# Target band gap for CdS (wurtzite) through adjustment of the biaxial strain in the (10-10) plane

We want to find the biaxial strain in the (10-10) plane at which CdS (wurtzite) has a band gap of 1.252 eV, give or take 0.002 eV. The runs use vdW-DF-cx in SIESTA. For this question the available settings are -1, 0, +1 and +2 %. Intermediate values cannot be run.

The search begins at 0 %, with a result of 1.247 eV. The result lies below the target, but a single run says nothing about the direction. A second run at +2 % gives 1.078 eV. The direction was wrong. Going to the other side, to -1 %, gives 1.252 eV. That is close enough to the target of 1.252 eV, and the search stops after three runs.